This search varies the strain along [001] under uniaxial stress for Ni3PtSi3Ge (Pm) until its transverse strain comes within 0.1 % of -1.1 %. Each run uses SevenNet-l3i5 in SevenNet 0.13.0. Runs are possible only at -3, -1.5, +1.5 and +3 %.

At -1.5 %, the first result is 0.6 %. Because a crystal that is stretched in one direction usually shrinks across it, a value that is too high calls for a step toward +1.5 %. That run yields -0.6 %.

A straight line through the last two results puts the target at roughly +2.8 %. At +3 %, the nearest setting available, the value is -1.1 %. The value falls within the tolerance. No further run is needed.